Among 9 films with (010) faces, one with an ionisation energy of 5.85 eV, within 0.06 eV, is wanted. The calculations are done with PBEsol in the unnamed plane-wave code, candidate by candidate.

The table below collects the band gap of the candidates, taken from earlier calculations.

```
candidate           crystal structure    film  band gap (eV)
In5AsP3N(010)                    Imm2   4.1 Å            0.5
SiO2(010)                      Pna2_1   7.0 Å            3.6
Li3AlGa2Se3S3(010)                 Cm  16.5 Å            1.0
Ge2SnTe2Se(010)                    Cm  10.4 Å            0.4
Cd4Se3S(010)                       Cm   8.5 Å            1.6
MgVO3(010)                       Cmcm  20.3 Å            0.6
TaNbO5(010)                    P2_1/m   9.6 Å            2.1
InAgS2(010)                    Pna2_1  16.3 Å            0.9
MgZnO2(010)                    Pmc2_1   5.6 Å            2.1
```

Earlier results for films with (010) faces show that those with a larger band gap mostly have a higher ionisation energy. We use this to guide the choice of the next candidate. For MgVO3(010), the first candidate, the calculated ionisation energy is 4.45 eV. That is too low. Moving to a larger band gap, we take TaNbO5(010), whose band gap is 2.1 eV. Its result is 6.19 eV. From a linear estimate, a band gap of about 1.8 eV should hit the target. Of the remaining crystals, Cd4Se3S(010) is closest at 1.6 eV, and its result is 5.89 eV. Since this is close enough to 5.85 eV, we have found the crystal and stop here after three runs.